Which of 11 crystals that contain oxygen has a mean nearest-neighbour distance of 1.937 Å, within 0.010 Å? We answer this one candidate at a time. Each calculation uses PBE in Quantum ESPRESSO 7.5. The table below lists the known mean atomic mass of each candidate.

```
candidate  structure  mean atomic mass (u)
Al3BiO6           Cm                    39
LuYO3           R-3c                    62
ZnSiO3          C2/m                    28
Ga3InO6           Cm                    42
Ca2TiPbO6      Fm-3m                    43
Ba2HgGeO5       Pmm2                    70
TaSbO5          Cmmm                    55
HfO2            Pbca                    70
GaInO3           R3c                    47
SnSiO3           R32                    39
Sc2ZnO4       spinel                    31
```

We limit the rule to crystals that contain oxygen. For these, earlier results show that a higher mean atomic mass mostly means a larger mean nearest-neighbour distance. The next candidate is chosen accordingly. The first calculation is for Al3BiO6. It yields 1.877 Å. This is too low. So a crystal with a higher mean atomic mass comes next. That is Ca2TiPbO6, with a mean atomic mass of 43 u. It gives 2.144 Å. Too high. The next candidate needs a lower mean atomic mass. We take Ga3InO6, at 42 u. The result is 1.929 Å. Ga3InO6 meets the target with 1.929 Å. The search took three runs.